Target: a minimum direct gap of 0.94 eV (tolerance 0.01 eV) for ZrPtTe2Se2 (single layer), adjusted through the biaxial strain in its plane. Method: r2SCAN, VASP. Within this data set, the setting takes the values -1.5, 0, +1.5 and +3 % only.

The initial calculation at 0 % yields 0.78 eV. Too low. With only one run, the direction is unknown, so −1.5 % was tried next. The result is 0.67 eV. A straight line through the last two runs reaches the target at about +2.2 %. The nearest available setting is +1.5 %, which gives 0.87 eV. A linear estimate based on the last two runs gives about +2.5 %. Of the available settings, +3 % is closest. It yields 0.94 eV. The result agrees with the target of 0.94 eV within the tolerance, so no further runs were made.